### Screening of films with (11-20) faces that contain carbon for a target work function

Which of 12 films with (11-20) faces that contain carbon has a work function of 3.466 eV, within 0.050 eV, is determined by calculating the work function for one candidate at a time with PBE in the unnamed code.

The table below lists the mean nearest-neighbour distance of each candidate, taken from earlier calculations.

\begin{tabular}{lrrr}
\hline
candidate & crystal structure & film & mean nearest-neighbour distance (Å) \\
\hline
HfNbCN(11-20) & R3m & 9.6 Å & 2.1511 \\
TaSi2SnC2(11-20) & P3m1 & 4.7 Å & 2.0028 \\
Zr2SnC(11-20) & P6\_3/mmc & 8.4 Å & 2.4292 \\
HfVWC3(11-20) & P3m1 & 9.4 Å & 2.0419 \\
WSiC2(11-20) & P6\_3mc & 4.7 Å & 1.8810 \\
ScNbC2(11-20) & R-3m & 9.6 Å & 2.1319 \\
Ti4Al2CN(11-20) & P-3m1 & 7.6 Å & 2.2152 \\
WC(11-20) & wurtzite & 9.4 Å & 1.9934 \\
Nb3VC2(11-20) & P3m1 & 9.3 Å & 2.0852 \\
Ge2Sn3C(11-20) & P3m1 & 6.2 Å & 2.3998 \\
GeSn4C3(11-20) & P3m1 & 5.6 Å & 2.0969 \\
GeC(11-20) & R-3m & 9.8 Å & 1.7378 \\
\hline
\end{tabular}

Earlier results for films with (11-20) faces that contain carbon show that those with a larger mean nearest-neighbour distance mostly have a smaller work function. For films with (11-20) faces that contain carbon, this is used to guide the choice.

The first candidate is Ti4Al2CN(11-20), with a calculated work function of 3.264 eV. A smaller mean nearest-neighbour distance is sought because the last value is too low. The candidate HfNbCN(11-20) (2.1511 Å) is taken and gives 3.342 eV. A straight line through the last two results puts the target at a mean nearest-neighbour distance of about 2.0492 Å. Of the remaining candidates, HfVWC3(11-20) comes nearest (2.0419 Å) and gives 4.025 eV. By linear estimate, the target corresponds to a mean nearest-neighbour distance of about 2.1313 Å. The next candidate is therefore ScNbC2(11-20), whose mean nearest-neighbour distance is 2.1319 Å. It gives 3.451 eV. This is the crystal that was looked for. The search is concluded after four runs.